### Matching a required density within a set of crystals of space group Fm-3m

The search is for a crystal among 11 crystals of space group Fm-3m whose density is 3.12 g/cm³ within 0.20 g/cm³. Calculations with PBE in VASP are done for one candidate at a time. The known values of mean atomic mass for all candidates are given in the following table.

| candidate | mean atomic mass (u) |
|---|---|
| Si2SnSe6 | 72.08 |
| CoSn3 | 103.77 |
| Li6NbBe2 | 16.95 |
| Mn2SiO6 | 26.00 |
| Ga3H | 52.54 |
| Ca2SiSe6 | 64.67 |
| B12Bi | 26.05 |
| HfO7 | 36.31 |
| BaNbI6 | 123.95 |
| NaOs3 | 148.42 |
| GaB12 | 15.34 |

Earlier results for crystals of space group Fm-3m indicate that those with a higher mean atomic mass mostly have a higher density, and the choice was guided by this.

For Si2SnSe6, taken as the first candidate, 4.63 g/cm³ is obtained.

As the result is above the target, Ga3H was chosen next for its lower mean atomic mass (52.54 u). This gives 5.62 g/cm³.

With Ga3H, the value moved away from the target, which the rule of thumb did not predict. Mean atomic mass therefore does not account for everything, and more candidates are tried. As the result is above the target, Mn2SiO6 was chosen next for its lower mean atomic mass (26.00 u). This gives 4.43 g/cm³.

The value is too high. A candidate with a lower mean atomic mass, GaB12 at 15.34 u, was calculated next and yields 3.16 g/cm³.

This crystal is thus the one that was sought, found after four runs.